Finding the biaxial strain in the (001) plane at which Hf2Ti3NbN6 (C2/m) reaches a target volume per atom

To answer at which biaxial strain in the (001) plane the volume per atom of Hf2Ti3NbN6 (C2/m) reaches 10.20 Å³ within 0.03 Å³, runs with PET-MAD-S 1.6 in UPET are carried out. Within this work, runs are possible at -2, -1, 0, +1 and +2 % and at no other settings.

At 0 %, the first run yields 10.50 Å³. It is known that stretching a crystal usually gives it more volume. With the present value too high, the next run therefore uses −2 %, which yields 10.20 Å³. Since this result is close enough to the target of 10.20 Å³, the search ends.